The question: at which biaxial strain in the (001) plane does the density of states near the Fermi level of Fe (I4/mmm) reach 1.482 states/eV per atom, within 0.007 states/eV per atom? Calculations with LDA in FLEUR answer it. Before these calculations, all structures had been relaxed with PBE. Only the settings 0, +0.8, +1.6 and +2.4 % are open to us.

The first run, at 0 %, gives 1.443 states/eV per atom.

The search starts at the edge of the range of settings. That first value is already too low. So every remaining candidate lies on one side. Next comes +0.8 %. The result is 1.487 states/eV per atom.

This falls within the tolerance. No further runs are needed.